Among 9 crystals of space group Cc, we searched for one with a density of 3.53 g/cm³, within 0.08 g/cm³, calculating one candidate at a time with VASP at the HSE06 level. The following table lists the mean atomic mass, already known, for each of the candidates.

```
candidate    mean atomic mass (u)
SbNO                         50.6
Ba2SO                        80.7
In2S3                        65.2
PNO                          20.3
GaInS3                       56.1
CdSiAsP                      61.6
AsNO                         35.0
InAgTeSe                    107.3
CdAg2SnTe3S                 107.7
```

For crystals of space group Cc, earlier results indicate that the density is mostly higher where the mean atomic mass is higher. We use this to guide the choice.

1. The first candidate is InAgTeSe, with a calculated density of 5.73 g/cm³.
2. As the result is too high, AsNO was taken next because of its lower mean atomic mass, 35.0 u, and it gives 3.82 g/cm³.
3. On a linear estimate from the two most recent results, the target corresponds to a mean atomic mass near 24.0 u. The closest remaining candidate is PNO, at 20.3 u. Its result is 2.64 g/cm³.

The search therefore concludes without finding a suitable crystal. According to the guiding rule and the values obtained so far, the mean atomic mass of the wanted crystal should lie between 20.3 u and 35.0 u, but every untried candidate lies outside this window. The nearest value, 3.82 g/cm³, was found for AsNO.